## Matching a wanted minimum direct gap among crystals that contain zinc

Can one of 11 crystals that contain zinc reach a minimum direct gap of 0.432 eV? A match within 0.090 eV counts. We test candidates one after another with HSE03, run in VASP 6.6.1. These calculations start from structures that were already relaxed with PBEsol.

The mean atomic mass of every candidate is already known. The table lists it.

```
candidate,mean atomic mass (u)
InGaZnO4 (R3m),45
ZnSnSb2 (I-42d),107
ZnS (zinc blende),49
Zn2SeS (P-4m2),60
MgZnSe2 (P3m1),62
MgZnHgTe3 (Imm2),112
ZnSe (zinc blende),72
Zn8Se3S5 (P3m1),58
Mg2ZnO3 (P-3m1),27
ZnCdO2 (P3m1),52
MgZnPbS3 (P3m1),66
```

Earlier results for crystals that contain zinc show a pattern. Those with a higher mean atomic mass mostly have a smaller minimum direct gap. This guides the choice of the next candidate. For ZnCdO2, the first candidate, the minimum direct gap is 0.944 eV. Too high. MgZnSe2 has a higher mean atomic mass, namely 62 u, so it comes next. It gives 2.594 eV. Against expectation, MgZnSe2 moved the value away from the target. The mean atomic mass is only part of the story. We keep looking. To bring the value down, we need a higher mean atomic mass. ZnSnSb2 has 107 u and gives 0.428 eV. So the search has found its crystal. It took three runs.